The question is which biaxial strain in the (001) plane gives LaScSi2O7 (C2) a mean nearest-neighbour distance of 1.726 Å, with a tolerance of 0.001 Å. Runs with PET-MAD-S 1.6 in UPET settle it. The setting must come from the list -3, -2, -1 and 0 %, as these are the only values at which a run is possible.

We begin at 0 % and obtain 1.733 Å. The value so far is too high. Since stretching a crystal usually moves its atoms apart, the next run moves to -1 %, which gives 1.729 Å. From a linear estimate through the last two points, the target lies at about -1.8 %. At -2 %, the closest available setting, the calculation gives 1.726 Å. With this value inside the tolerance, the search stops. It takes three runs in all.